## Finding the pressure that gives ScB5N6 (R32) a chosen volume per atom

The task is to find the pressure at which ScB5N6 (R32) has a volume per atom of 9.36 Å³. A deviation of 0.02 Å³ is allowed. Each run uses PET-MAD-S 1.6+D3(BJ) in UPET. The runs are limited to 0, 0.5, 1 and 1.5 GPa.

We begin with 0 GPa. This gives 9.67 Å³. The result so far is too high. We know that pressure lowers the volume per atom. So the next run uses 1 GPa. It gives 9.44 Å³. The last two runs give a linear estimate of about 1.35 GPa. The nearest available setting is 1.5 GPa. There we get 9.35 Å³. The result agrees with 9.36 Å³ within the tolerance. The search ends after three runs.